Setting the volume per atom of BaTiO3 (R3m) by adjusting the pressure

The question here is at which pressure the volume per atom of BaTiO3 (R3m) reaches 13.2 Å³, to within 0.1 Å³. We answer it with PBE calculations in VASP 6.6.1. Any answer must be taken from the settings that can actually be run, which are 0, 3, 6 and 12 GPa.

The first run, at 0 GPa, gives 13.5 Å³. The value so far is too high. Since pressure lowers the volume per atom, the next run moves to 3 GPa, which gives 13.2 Å³. That is close enough to the target of 13.2 Å³, and the search stops after two runs.